# A search among crystals of space group Pm-3m that contain fluorine for a prescribed shear modulus

The task is to identify which of 13 crystals of space group Pm-3m that contain fluorine has a shear modulus of 35 GPa, within 1 GPa. The shear modulus is calculated with PBEsol in VASP 6.6.1, one candidate at a time. Values of the formation energy from earlier calculations are listed below for all candidates.

```
candidate  formation energy (eV/atom)
K4H3F                           -0.84
Ca3AsF3                         -2.57
Ba3CdF8                         -3.44
SnPb3F8                         -2.32
Ca3PbF8                         -3.55
Sn3PbF8                         -2.24
Cs3NaF4                         -2.56
Rb4ClF3                         -2.41
Rb4Br3F                         -1.97
Ba3SrF8                         -3.93
Na4IF3                          -2.04
Cs4H3F                          -0.81
Cs3RbF4                         -2.67
```

Among crystals of space group Pm-3m that contain fluorine, a higher formation energy has in earlier results mostly gone with a lower shear modulus, and the selection is guided accordingly.

For Ca3AsF3, the first candidate, the shear modulus comes out as 33 GPa. As the result falls short of the target, the next candidate should have a lower formation energy. Cs3RbF4, at -2.67 eV/atom, is chosen and yields 12 GPa. The result for Cs3RbF4 moved away from the target, contrary to the rule of thumb. The formation energy is evidently not the only factor, and the search continues. Since the result is too low, the search moves to a lower formation energy. The candidate Ca3PbF8, whose formation energy is -3.55 eV/atom, gives 35 GPa. Accordingly, this is the crystal sought, and the search is concluded.